## Finding a crystal with a target formation energy among crystals that contain zinc

The task is to pick, from 11 crystals that contain zinc, a crystal whose formation energy is −1.7531 eV/atom, within 0.0400 eV/atom. The formation energy is computed with MACE-MPA-0 in MACE, one candidate after another.

Earlier calculations give the mean nearest-neighbour distance for every candidate, listed below.

| candidate | structure | mean nearest-neighbour distance (Å) |
|---|---|---|
| Zn4SiGe3O12 | R3 | 1.90 |
| YbZnS2 | R-3m | 2.65 |
| Zn3SeS2 | P3m1 | 2.38 |
| La2ZnSnO6 | R-3 | 2.14 |
| Mg3ZnSe2S2 | P3m1 | 2.49 |
| MgZnGe2O4 | Cm | 1.97 |
| MgZnCd2S4 | Amm2 | 2.45 |
| ZnCdO2 | Pmmn | 2.18 |
| K2Zn6O7 | P4_2/mnm | 2.07 |
| Zn8Se3S5 | P3m1 | 2.39 |
| Ca2Zn5Ni5 | P-3m1 | 2.56 |

Earlier results for crystals that contain zinc suggest that a larger mean nearest-neighbour distance usually goes with a higher formation energy, and we use that to guide the choice.

I started with MgZnGe2O4, whose formation energy comes out as −1.5632 eV/atom. This is too high. Going to a smaller mean nearest-neighbour distance leads to Zn4SiGe3O12, at 1.90 Å, which gives −1.7553 eV/atom. This crystal matches the target within tolerance, which ends the search.